The task is to find, among 9 crystals that contain strontium, one with a formation energy of -1.794 eV/atom to within 0.080 eV/atom. I run r2SCAN in the unnamed code for one candidate after another. Earlier calculations provide the mean nearest-neighbour distance for all candidates, as follows.

| candidate | structure | mean nearest-neighbour distance (Å) |
|---|---|---|
| Sr3Cu2PbO6 | C2 | 2.1408 |
| SrAlGaS4 | P4/nbm | 2.3895 |
| BaSrZr2O6 | Imm2 | 2.2033 |
| SrCa2As2 | P-3m1 | 2.9901 |
| SrFeO2 | P4/mmm | 2.3796 |
| Sr2HfSnO6 | Fm-3m | 2.2081 |
| BaSrBiCl | P4/mmm | 3.3581 |
| BaSrZrTiO6 | F-43m | 2.1630 |
| KSrLaTeO6 | F-43m | 2.1582 |

The choice follows what earlier results show for crystals that contain strontium, namely that the formation energy tends to rise with the mean nearest-neighbour distance.

The first candidate is Sr2HfSnO6, with a formation energy of -3.052 eV/atom. Below the target. A crystal with a larger mean nearest-neighbour distance comes next, SrCa2As2 with 2.9901 Å, giving -1.407 eV/atom. That is too high, so I take a crystal with a smaller mean nearest-neighbour distance next: SrAlGaS4, whose mean nearest-neighbour distance is 2.3895 Å. It gives -1.544 eV/atom. The result is above the target. Next is SrFeO2, with a smaller mean nearest-neighbour distance of 2.3796 Å, which gives -1.733 eV/atom. This is the crystal I was looking for, so the search ends here.